We have 11 crystals of four elements and want one whose shear modulus is 66.3 GPa, give or take 4.0 GPa. We calculate the shear modulus for one candidate after another with PBE in the unnamed plane-wave code. Here is the volume per atom for each candidate, taken from earlier calculations.

\begin{tabular}{lrr}
\hline
candidate & structure & volume per atom (Å³) \\
\hline
Li6WSiS8 & P-42m & 27.34 \\
Ti2NiIrSi2 & P2\_1/m & 13.97 \\
Ti8Mn4BeOs3 & Pm-3m & 13.88 \\
Sr4AlSbO8 & C2/m & 14.04 \\
Cs4PtRhF12 & P-3m1 & 20.28 \\
AlGa4InN6 & Cm & 12.20 \\
La2YAl3O9 & P-3m1 & 10.81 \\
Ca2YInTe5 & P2\_1 & 32.87 \\
AlGa2SbAs2 & P3m1 & 25.87 \\
Li2CdSiTe4 & I-4 & 31.68 \\
Ti2AlCuO6 & R3 & 10.05 \\
\hline
\end{tabular}

Earlier results for crystals of four elements show that those with a larger volume per atom mostly have a lower shear modulus. We use that to pick which candidate to try.

1. First up is Ca2YInTe5. It comes out at 13.1 GPa.
2. Since we're below the target, we try Cs4PtRhF12, with its smaller volume per atom of 20.28 Å³. It gives 6.3 GPa.
3. For Cs4PtRhF12, the value drifts away from the target, which tells us volume per atom is not the only thing that counts. We carry on with the search. Since we're below the target, we try Ti2AlCuO6, with its smaller volume per atom of 10.05 Å³. It gives 74.8 GPa.
4. We take a linear estimate through the last two results: a volume per atom of about 11.32 Å³. The best match left is La2YAl3O9, at 10.81 Å³, which gives 118.0 GPa.
5. With La2YAl3O9, we move further from the target instead of closer. So volume per atom doesn't decide everything, and we go on. Since we're above the target, we try Sr4AlSbO8, with its larger volume per atom of 14.04 Å³. It gives 68.8 GPa.

This crystal meets 66.3 GPa, and we need to look no further.